### Finding the biaxial strain in the (0001) plane that gives MgI2 (CdI2 type) a target density

Which biaxial strain in the (0001) plane brings the density of MgI2 (CdI2 type) to 4.604 g/cm³ within 0.009 g/cm³? CHGNet 0.3.0+D3(BJ) runs in the chgnet package decide it. Only -2, -1, 0, +1 and +2 % are available as settings.

The first setting, 0 %, gives 4.642 g/cm³. The value is too high. Since stretching a crystal usually lowers its density, the next setting is +2 %, which gives 4.545 g/cm³. By a linear estimate the target lies at about +0.8 %. Next run at +1 %, the nearest setting: 4.600 g/cm³. That meets the target of 4.604 g/cm³ within tolerance after three runs. Search complete.